### Finding a target Young's modulus among crystals of space group P4/mmm that contain silver

The task was to find a crystal with a Young's modulus of 64.1 GPa, within 7.0 GPa, among 10 crystals of space group P4/mmm that contain silver. Calculations used PBEsol in VASP 6.6.1, one crystal after another.

Earlier work had computed the formation energy for all candidates. The values follow.

```json
[
  {"candidate": "In4NiAg", "formation energy (eV/atom)": -0.09},
  {"candidate": "Cu2AgRh", "formation energy (eV/atom)": 0.11},
  {"candidate": "Ni4CuAgSn2", "formation energy (eV/atom)": -0.14},
  {"candidate": "ZnAg", "formation energy (eV/atom)": -0.06},
  {"candidate": "NiAgRu2", "formation energy (eV/atom)": 0.51},
  {"candidate": "Cs2YAgCl6", "formation energy (eV/atom)": -1.86},
  {"candidate": "AgIr3", "formation energy (eV/atom)": 0.21},
  {"candidate": "Cu2AgN", "formation energy (eV/atom)": 0.35},
  {"candidate": "InAg2Au", "formation energy (eV/atom)": -0.12},
  {"candidate": "AgInTe2", "formation energy (eV/atom)": -0.15}
]
```

Among crystals of space group P4/mmm that contain silver, a higher formation energy had mostly gone with a higher Young's modulus in earlier results. We used this to choose. The search began with Ni4CuAgSn2, which gave 107.4 GPa. The result was above the target. We chose AgInTe2, whose formation energy was lower at -0.15 eV/atom. It gave 68.0 GPa. That was within the tolerance, so this crystal was the one sought. No more crystals were tried.